Which of 15 crystals that contain indium comes to a band gap of 2.220 eV, within 0.070 eV, is found by calculating the candidates one after another with LDA in Quantum ESPRESSO. The crystal structures used here had been relaxed beforehand with a different method, r2SCAN.

Each candidate comes with a known mean atomic mass, as listed here.

```
candidate    structure  mean atomic mass (u)
Al3InN4             Cm                    31
AlIn3B2N6           Cm                    40
AlIn2BN4            Pm                    40
AlGaInP3          P3m1                    51
In4NiCu         P4/mmm                    97
Sc2InN3         I4/mmm                    41
LiInSe2          P-4m2                    70
Al2GaInP4          R3m                    45
InAs         rock salt                    95
La3GaIn2Pt3       Amm2                   145
YInCd2O5      P6_3/mmc                    57
Sc2AlIn2N5         R3m                    42
Sc6AlInN8           P2                    33
YSc2InN4          R-3m                    44
In2AgAu2         P-3m1                   146
```

Earlier results for crystals that contain indium show that those with a higher mean atomic mass mostly have a smaller band gap. This trend guides the choice among the candidates. Starting with Sc2AlIn2N5, we find a band gap of 1.654 eV. Too low, so we move to a lower mean atomic mass. The choice is Sc6AlInN8, whose mean atomic mass is 33 u, and its result is 0.654 eV. The rule of thumb does not hold for Sc6AlInN8, whose result moved away from the target. Other things besides the mean atomic mass matter, so the search continues. To bring the value up toward the target, we take Al3InN4, with a lower mean atomic mass of 31 u. Its result is 2.248 eV. That result lies within the tolerance, which makes this crystal the one being sought. The search ends after three runs.